Finding a match for a given elastic constant C13 in crystals of space group I-4m2

This memo tracks a search over 9 crystals of space group I-4m2. Target elastic constant C13: 145 GPa, within 3 GPa. Runs use PBEsol in Quantum ESPRESSO 7.5, one crystal at a time. From earlier calculations, the formation energy of every candidate is known. It is listed below.

| candidate | formation energy (eV/atom) |
|---|---|
| AlIn2N3 | -0.46 |
| Al2GaP2N | -0.60 |
| ZrHfO4 | -3.54 |
| AlIn2P3 | -0.32 |
| Al2BSb2As | 0.07 |
| AlGa2AsP2 | -0.42 |
| MgZn2Se3 | -0.83 |
| YGa2N3 | -0.79 |
| AlIn2As3 | -0.26 |

Earlier results for crystals of space group I-4m2 show that a higher formation energy mostly goes with a lower elastic constant C13. This guides the choice.

We start with YGa2N3. Result: 127 GPa. Too low. We choose MgZn2Se3, with a lower formation energy of -0.83 eV/atom. It gives 50 GPa. MgZn2Se3 breaks the rule of thumb. Its result is further from the target, so the formation energy alone is not enough. The search continues. Since the value is too low, ZrHfO4 is tried next because of its lower formation energy of -3.54 eV/atom. Its result is 144 GPa. This crystal fits the target 145 GPa. The search ends here, after three runs.